### Search over biaxial strain in the (001) plane for the density of ReW2MoTe8 (Pm)

Calculations with PBE+D3(BJ) in VASP were used to find the biaxial strain in the (001) plane at which the density of ReW2MoTe8 (Pm) came to 9.44 g/cm³, to within 0.01 g/cm³. Runs were available for -1.6, -0.8, 0, +0.8 and +1.6 %, and only for these.

The run at 0 % came first and yielded 9.40 g/cm³. It is known that stretching a crystal usually lowers its density. With the value too low, -1.6 % was chosen next and gave 9.51 g/cm³.

Taking a straight line through the previous two runs, the target lay at about -0.58 %. -0.8 % was the nearest setting available and gave 9.44 g/cm³. With this the target of 9.44 g/cm³ was met within the tolerance, and the search stopped.